**Finding a crystal with a wanted band gap among crystals of three elements**

This search goes through 12 crystals of three elements looking for a band gap of 4.7 eV within 0.3 eV. The band gap of each candidate comes from a separate HSE06 calculation in the unnamed plane-wave code. The structures used here were relaxed beforehand with PBEsol.

The table below lists the mean atomic mass of each candidate, which is already known.

```
candidate	mean atomic mass (u)
MnCd2S3 (I-4m2)	63
K2Na3I5 (I4/mmm)	78
TaHO3 (R-3c)	46
CdPb3Te4 (Pm-3m)	156
GaInO3 (P6_3/mmc)	47
K2Na3Cl5 (I4/mmm)	32
GaAlAs2 (R3m)	62
LaSc3O6 (P3m1)	37
ZrSiO4 (I4_1/amd)	31
Sc6AlN7 (C2/m)	28
ZrTiO4 (P-4m2)	34
SrHgCl3 (R3c)	79
```

For crystals of three elements, earlier calculations suggest that as mean atomic mass rises, band gap tends to fall. The choice of the next candidate follows this trend.

To begin, we calculate K2Na3Cl5 and obtain 6.3 eV. That is too high, so we move to a crystal with a higher mean atomic mass: GaAlAs2, at 62 u. It gives 1.8 eV. A straight line through the last two results puts the target at a mean atomic mass of about 43 u. Of the candidates left, TaHO3 comes nearest with 46 u, and it gives 3.9 eV. A linear estimate from the last two results points to a mean atomic mass of roughly 40 u. We take LaSc3O6, at 37 u the nearest one left, and obtain 4.9 eV. This crystal meets the target within the tolerance. The search took four runs in total.